Searching crystals of three elements for a given shear modulus

Which of 14 crystals of three elements has a shear modulus of 59.8 GPa, within 3.0 GPa? We calculate the shear modulus with MACE-MPA-0 in MACE 0.3.16, one candidate at a time.

Previous calculations provide the volume per atom of all candidates, and the following table summarizes them.

```
candidate,structure,volume per atom (Å³)
Ti7VC4,R3m,13.049
NiRuSi4,C2/m,14.100
Cu2PdSn,P2_1/m,15.145
Co2Cu2Ru,I4/mmm,12.040
Ti2AsC,R-3m,13.286
Nb2CoRu,P4/mmm,15.363
TaCrC2,R-3m,9.715
La2Ag3Pt3,Amm2,21.557
Ni5CuSb2,Amm2,13.178
CoMoP2,P-3m1,12.913
Na5In3O4,I4/mmm,17.367
HfCdO3,R32,13.530
LuCo4Ni,P-6m2,13.475
Ga6P5N,P31m,19.079
```

The choice of the next candidate follows a trend seen in earlier results for crystals of three elements: a larger volume per atom mostly comes with a lower shear modulus.

We begin with TaCrC2, which gives 154.1 GPa. This result is too high, so we turn to a crystal with a larger volume per atom: Na5In3O4, whose volume per atom is 17.367 Å³. It gives 29.8 GPa. From a linear estimate through the last two points, the target requires a volume per atom near 15.520 Å³. The nearest remaining candidate is Nb2CoRu, at 15.363 Å³, which gives 43.9 GPa. A straight line through the last two results puts the target at a volume per atom of about 13.103 Å³. Among the remaining candidates, Ti7VC4 comes nearest (13.049 Å³), and it gives 60.9 GPa. This is the crystal the search looks for, and the search ends after four runs.